Which of 12 crystals with the cubic perovskite structure has a volume per atom of 19.2 Å³, within 0.9 Å³? We calculate the volume per atom with PBE in the unnamed code, one candidate at a time. Already known for each candidate is the mean atomic mass, listed here:

```
candidate  mean atomic mass (u)
BaSnO3                       61
EuYS3                        67
NaHgF3                       56
CrCdB3                       39
TlPbF3                       94
RbSrBr3                      83
SnAsTe3                     115
MgSiSe3                      58
ZrPdSe3                      87
GaTlSe3                     102
YRuW3                       148
CsBH3                        29
```

For crystals with the cubic perovskite structure, earlier results link a higher mean atomic mass to a larger volume per atom in most cases. The search uses this to pick candidates. We start with MgSiSe3. Its volume per atom comes out as 23.0 Å³. Since the value is too high, we choose CrCdB3, whose mean atomic mass is lower at 39 u. Its result is 16.1 Å³. From a straight line through the last two points, the target falls at a mean atomic mass of about 48 u. We take NaHgF3 (56 u), the nearest one left, and get 19.0 Å³. This crystal meets the target of 19.2 Å³. The search ends after three runs.